A search among crystals of space group P3m1 for a wanted basal-plane phonon-limited hole mobility at 300 K

We seek, among 12 crystals of space group P3m1, a crystal with a basal-plane phonon-limited hole mobility at 300 K of 171.54 cm²/(V s). A deviation of 20.00 cm²/(V s) is accepted. Each candidate is calculated separately with PBEsol, using Quantum ESPRESSO 7.5. Mobilities combine HSE06 bands (VASP) with GGA electron–phonon couplings (Quantum ESPRESSO). Earlier calculations give the effective hole mass for every candidate. The following table lists them.

```
candidate	hole mass (mₑ)
ZnBeS2	0.5
ScInN2	0.4
MgCdS2	0.5
AlInP2	0.3
Ga3AsP2	0.2
AlBPN	0.4
SrGaGeH	0.2
ScAlGaN3	0.7
MgBeSe2	0.5
Al2GaN3	0.7
SiC	0.6
ZnSiN2	0.6
```

We draw on earlier results for crystals of space group P3m1. In these, a larger effective hole mass usually comes with a lower basal-plane phonon-limited hole mobility at 300 K. The search is guided accordingly. A first calculation, for ZnSiN2, gives a basal-plane phonon-limited hole mobility at 300 K of 37.48 cm²/(V s). The value is too low. A smaller effective hole mass is called for, so MgCdS2 comes next (0.5 mₑ). The result is 22.48 cm²/(V s). The result for MgCdS2 moved away from the target, against the rule of thumb. The effective hole mass is not all that counts. The search continues. Since the result is below the target, a crystal with a smaller effective hole mass is chosen next. This is ScInN2, whose effective hole mass is 0.4 mₑ, and it gives 24.82 cm²/(V s). Too low. We move to a smaller effective hole mass and select AlInP2, with 0.3 mₑ. There the value is 182.15 cm²/(V s). With this result the target is met. The search ends here.